Calculations with HSE06@PBE in GPAW are used to find the biaxial strain in the (0001) plane at which AlGa2In3P6 (P3m1) has a band gap of 1.644 eV, to within 0.020 eV. The crystal structures had been relaxed beforehand with PBEsol. No settings other than -2.4, -1.2, 0, +1.2 and +2.4 % were considered in the runs.

At +2.4 %, the first run yields 1.333 eV.

The first run was made at the extreme setting and gave a value that is too low, so only settings on one side remain. The next run, at 0 %, gives 1.565 eV.

A linear estimate from the last two runs places the target at about -0.8 %, so the nearest available setting, -1.2 %, is used. It gives 1.645 eV.

This is within the tolerance, and the search is ended.